Using VASP with PBEsol, the formation energy is calculated for candidates from 15 crystals that contain nitrogen, one at a time, until one reaches −1.796 eV/atom within 0.070 eV/atom. The candidates and their volume per atom, as obtained in earlier calculations, are tabulated below.

\begin{tabular}{lr}
\hline
candidate & volume per atom (Å³) \\
\hline
Sc3AlIn2N6 (C2/m) & 11.21 \\
Ti2Mo2CN3 (Imm2) & 9.81 \\
Zr3HfCN3 (R3m) & 11.94 \\
H4BrN (P-43m) & 10.34 \\
HfTiNb2N4 (P2/m) & 10.43 \\
Al3In3P2N4 (Cm) & 15.46 \\
BaNa2BrN (P4/mmm) & 24.67 \\
ZrTiVN3 (P3m1) & 9.84 \\
Ti5CN4 (C2/m) & 9.42 \\
Al2InBN4 (P-42m) & 10.22 \\
HfTi2V2N5 (Immm) & 9.46 \\
ScAlGaN3 (Cm) & 11.97 \\
AlB4As4N (R3m) & 13.16 \\
GeSn2N4 (R3m) & 12.15 \\
SiPb2N4 (I-42d) & 13.88 \\
\hline
\end{tabular}

Earlier results for crystals that contain nitrogen show that those with a larger volume per atom mostly have a higher formation energy, and this guides the choice of candidates. A first calculation, for Al3In3P2N4, returns −0.438 eV/atom. The result lies above the target. The next choice, Ti5CN4, has a smaller volume per atom of 9.42 Å³ and gives −1.768 eV/atom. This is the crystal that was sought, and the search ends here.